This entry searches for the pressure at which NbW3SeS7 (P3m1) has a lattice parameter c of 24.19 Å, within 0.05 Å. All runs use rev-vdW-DF2 in VASP. Runs are available only at 0, 1, 2 and 4 GPa.

The search starts at 1 GPa. The result is 24.47 Å.

So far the value is too high. The search moves to 4 GPa because pressure usually shortens the lattice parameters. Result: 23.80 Å.

A linear estimate from the last two runs puts the target at about 2.3 GPa. The next run is at 2 GPa, the nearest setting. Result: 24.20 Å.

This meets the target of 24.19 Å. No further runs.